**Finding the strain along [0001] under uniaxial stress at which GaInP2 (P3m1) reaches a given volume per atom**

At what strain along [0001] under uniaxial stress does the volume per atom of GaInP2 (P3m1) reach 21.963 Å³, to within 0.020 Å³? We answer this with calculations using LDA in VASP. The setting cannot be varied freely here, because results can be obtained at -1.6, -0.8, 0, +0.8 and +1.6 % and at no other values.

A first calculation at 0 % yields 22.171 Å³. At this stage the value is too high. It is known that stretching a crystal usually gives it more volume, and so the setting −0.8 % should bring the value closer to the target. The run gives 22.070 Å³. A straight line through the last two runs reaches the target at about −1.65 %. The nearest available setting is −1.6 %, and it gives 21.976 Å³. The result lies within the tolerance, and the search for 21.963 Å³ is complete after three runs.